**Which pressure gives NbWMo2S8 (Pmm2) the lattice parameter c we want?**

The task is to find the pressure at which NbWMo2S8 (Pmm2) has a lattice parameter c of 5.464 Å, within 0.007 Å. I use GFN1-xTB in tblite for the calculations. For this exercise, runs are possible at 0, 1.5, 3 and 6 GPa only.

I start at 0 GPa and get 5.603 Å.

The current result is too high. I use the fact that pressure usually shortens the lattice parameters to choose the side, and run 1.5 GPa. The result is 5.566 Å.

A straight line through the last two runs reaches the target at about 5.6 GPa. The nearest setting available is 6 GPa, and it gives 5.468 Å.

Close enough: the search finishes here, after three runs in total.